For Ti4VCrC4 (C2/m), we look for the biaxial strain in the (001) plane that brings the density to 5.58 g/cm³, allowing a tolerance of 0.01 g/cm³. Each run is a calculation with GFN1-xTB in tblite. We should keep in mind that runs can only be made at the following settings: -3.6, -2.4, -1.2 and 0 %.

The first calculation is done at 0 %. It gives 5.44 g/cm³. The value so far is too low. Since stretching a crystal usually lowers its density, the next setting should lie on the side this indicates, and so we take -1.2 %, which gives 5.51 g/cm³.

If we draw a straight line through the last two points, it meets the target near -2.4 %. We take -2.4 %, the closest setting we have, and obtain 5.58 g/cm³. This result is within the tolerance, so the search is finished.